Using VASP and AM05, we sought the biaxial strain in the (10-10) plane at which the in-plane stress of NiPd (WC type) comes to −4.4 GPa, with a tolerance of 0.4 GPa. We can run at -1.5, -0.75, +0.75 and +1.5 % and at no other setting.

The first run, at +0.75 %, gives 2.2 GPa.

The current value is too high. More stretching needs more tensile stress, so −1.5 % is the next choice, and it gives −4.6 GPa.

At −1.5 %, −4.6 GPa meets the target of −4.4 GPa, after two runs.

Between the runs, an interpolation puts exactly −4.4 GPa near −1.434 %.